Finding the pressure that gives HfSnSe3S (P3m1) a chosen maximum zone-centre phonon frequency without LO shift

We want the maximum zone-centre phonon frequency without LO shift of HfSnSe3S (P3m1) to equal 319.14 cm⁻¹, within 0.90 cm⁻¹. The setting we vary is the pressure. Each run is a PBE+D3(BJ) calculation in GPAW. Only the following settings can be chosen for a run: 0, 1.5, 3 and 4.5 GPa.

The first run is at 1.5 GPa. It gives 326.02 cm⁻¹. The result is above the target. We do not yet know the direction to move. We try 3 GPa and get 332.08 cm⁻¹. The last two runs define a straight line. That line hits the target near -0.2 GPa. We run at 0 GPa, the nearest setting, and obtain 319.65 cm⁻¹. 0 GPa is the answer. It gives 319.65 cm⁻¹, which meets the target of 319.14 cm⁻¹. This took three runs.